**Biaxial strain in the (0001) plane and the volume per atom of CuHClF (R3m)**

Calculations with r2SCAN+D4 in the unnamed code are used to find the biaxial strain in the (0001) plane at which CuHClF (R3m) attains a volume per atom of 16.60 Å³, to within 0.04 Å³. Runs can be carried out at -1, 0, +1 and +2 %, and at no other setting.

At 0 %, the initial run gives 16.90 Å³. Physical reasoning fixes the next step. The present value is too high, and stretching a crystal usually gives it more volume, so the search continues with -1 %, giving 16.63 Å³. This satisfies the tolerance, which concludes the search.